Calculations with PBE+D3(BJ) in SIESTA 5.4.2 were used to determine the strain along [010] under uniaxial stress for which Al4BiSbP2 (Pmm2) reaches a density of 4.075 g/cm³, within 0.005 g/cm³. The available runs are restricted to -2.4, -1.2, 0, +1.2 and +2.4 %, and intermediate settings were not computed.

We started at 0 %, which gives 4.122 g/cm³.

Given that stretching a crystal usually lowers its density, a value that is too high points toward +1.2 %, and the run there gave 4.099 g/cm³.

By a linear estimate from the last two results the target lies near +2.5 %, so the next run was at +2.4 %, the closest available, giving 4.077 g/cm³.

This lies within the tolerance around the target of 4.075 g/cm³, so the search ends after three runs.